# Crystals with the Heusler structure that contain iron: a search on formation energy

Which of 9 crystals with the Heusler structure that contain iron gives a formation energy of -0.196 eV/atom? We accept results within 0.020 eV/atom. Calculations use PET-OMat-S in UPET, one candidate at a time.

We already have mean nearest-neighbour distances for all candidates from earlier calculations. They are listed below.

```
candidate  mean nearest-neighbour distance (Å)
GaFe2Co                                   2.49
AlFe2Si                                   2.43
FeRu2Sn                                   2.70
TaFeRu2                                   2.67
FeCo2Si                                   2.43
MnAlFe2                                   2.46
AlFe2Sn                                   2.60
AlFe2W                                    2.53
FeNi2Sb                                   2.60
```

In earlier results for crystals with the Heusler structure that contain iron, candidates whose mean nearest-neighbour distance is larger mostly have a formation energy that is higher. We rely on this when choosing. The search begins with GaFe2Co, which gives -0.041 eV/atom. This is too high. So we pick a crystal with a smaller mean nearest-neighbour distance: FeCo2Si, at 2.43 Å. It gives -0.367 eV/atom. A linear estimate from the last two points suggests a mean nearest-neighbour distance near 2.46 Å. The closest remaining crystal is MnAlFe2, at 2.46 Å. The result is -0.205 eV/atom. This crystal meets the target of -0.196 eV/atom within the tolerance. We stop here, after three runs.